Finding the pressure at which TaTeO (Pmn2_1) reaches a set mean nearest-neighbour distance

I search for the pressure that gives TaTeO (Pmn2_1) a mean nearest-neighbour distance of 2.2731 Å (tolerance 0.0010 Å), calculating with PBEsol in VASP. My calculations are restricted to 0, 2.5, 5 and 7.5 GPa, so the answer has to come from those runs.

At 0 GPa the first run gives 2.2920 Å. Pressure usually brings the atoms closer together. With the current value too high, that points me to 2.5 GPa, and the run there gives 2.2822 Å. Taking the last two points as a straight line puts the target at roughly 4.8 GPa, so I go to 5 GPa, the nearest setting. It gives 2.2729 Å. That is within the tolerance, so I stop here after three runs.

The table below gives every run in the order it was made.

```
pressure (GPa)  mean nearest-neighbour distance (Å)
0                                            2.2920
2.5                                          2.2822
5                                            2.2729
```